Calculations with revPBE in SIESTA are used to find the biaxial strain in the (100) plane at which the minimum direct gap of Ti3GeO8 (Cm) equals 2.74 eV within 0.02 eV. The structures used here had earlier been relaxed with PBEsol. Runs are restricted to -3, -1.5, 0, +1.5 and +3 %, and the search is confined to these settings.

Starting at +1.5 %, the result is 2.59 eV. Too low, but the direction is not yet clear from a single run. A second run at −1.5 % gives 2.68 eV. Drawing a straight line through the last two results puts the target near −3.5 %. The run at −3 %, the nearest setting, gives 2.78 eV. The search ends without a match. The target of 2.74 eV lies between the results for −3 % and −1.5 %, which are adjacent settings, yet both miss the tolerance. Of the two, −3 % comes closest with 2.78 eV. Linear interpolation puts the target near −2.4 %.